Searching crystals that contain nickel for a given longitudinal speed of sound

Task: among 14 crystals that contain nickel, find one with a longitudinal speed of sound of 5.76 km/s, within 0.07 km/s. The longitudinal speed of sound is calculated one candidate at a time with MACE-MPA-0 in MACE 0.3.16. Each candidate comes with a known mean atomic mass, as follows:

| candidate | mean atomic mass (u) |
|---|---|
| CoNiPd (I4mm) | 75 |
| ZnNi12Ge3 (Im-3m) | 62 |
| InNi6Sn (P-6m2) | 73 |
| Co2NiRu (P3m1) | 69 |
| Co2NiCu (R3m) | 60 |
| CoNiPdSi6 (P3m1) | 44 |
| Al6NiPt2Ru3 (Cmmm) | 76 |
| NiReBi (half-Heusler) | 151 |
| ZrNiSi2 (P4/mmm) | 52 |
| Fe3CoNi4Pd4 (Pmm2) | 74 |
| Al5CoNi4 (Cmmm) | 43 |
| MnFeNi5Pt (Immm) | 75 |
| Al6Ni5Cu (Cmmm) | 43 |
| Zr2Ni2SiGe3 (Pm) | 68 |

For crystals that contain nickel, a higher mean atomic mass has mostly come with a lower longitudinal speed of sound in earlier results, and the choice uses this.

1. ZnNi12Ge3 comes first, with a longitudinal speed of sound of 5.59 km/s.
2. Too low. A crystal with a lower mean atomic mass comes next: Co2NiCu, at 60 u. It gives 5.76 km/s.

With this result, the crystal sought is identified.